We look for the share of Sb replaced by Bi at which the lattice parameter c of B2SbAs (P-4m2) reaches 5.056 Å within 0.007 Å, and answer this with PET-OMat-S calculations in UPET. Calculations are possible at 0, 25, 50, 75 and 100 % and at no intermediate or further settings.

The search begins at 100 %, where the result is 5.195 Å. A first result above the target at the outermost setting leaves only one direction open. The search therefore turns to 75 % and finds 5.157 Å. Drawing a straight line through the last two results, we expect the target at about 9 %. The nearest setting, 0 %, yields 5.056 Å. The result of 5.056 Å at 0 % satisfies the target, and we end the search after three runs.